**Screening lead-doped crystals for a specified change in volume per atom**

This entry documents a search among 12 lead-doped crystals for a change in volume per atom of 4.34 % (tolerance 0.10 %), evaluating candidates individually with r2SCAN+rVV10 in the unnamed plane-wave code.

Values of distance to the site's neighbours from earlier calculations are available for all candidates and are shown here.

```
candidate,crystal structure,defect,mean distance to neighbours (Å)
GaInSbAs,Pmm2,"Pb-doped, cell of 32 atoms",2.859
ScAlInN3,P-3m1,"Pb-doped, cell of 48 atoms",2.351
SrCuAs,P6_3/mmc,"Pb-doped, cell of 24 atoms",2.772
YGaO3,P6_3cm,"Pb-doped, cell of 30 atoms",2.260
ScGa2InO6,P-3m1,"Pb-doped, cell of 30 atoms",2.189
ZnO,zinc blende,"Pb-doped, cell of 32 atoms",2.310
AgAuTe4,P2/c,"Pb-doped, cell of 24 atoms",3.149
ZnGa2O4,spinel,"Pb-doped, cell of 28 atoms",2.254
GeSb2Te4,R3m,"Pb-doped, cell of 28 atoms",3.042
AlAgO2,Pna2_1,"Pb-doped, cell of 32 atoms",2.146
GaIn5N6,P31m,"Pb-doped, cell of 36 atoms",2.261
Ti3Ga,P6_3/mmc,"Pb-doped, cell of 24 atoms",2.904
```

For lead-doped crystals, earlier results indicate that distance to the site's neighbours and change in volume per atom mostly move in opposite directions. Candidates with a larger distance to the site's neighbours are therefore expected to have a smaller change in volume per atom. Calculated first, Pb-doped GaIn5N6 has a change in volume per atom of 1.25 %. This result is too low. A crystal with a smaller distance to the site's neighbours is therefore next. This is Pb-doped AlAgO2, with a distance to the site's neighbours of 2.146 Å. It gives 4.30 %. After two runs, Pb-doped AlAgO2 is found to meet the target, with 4.30 %.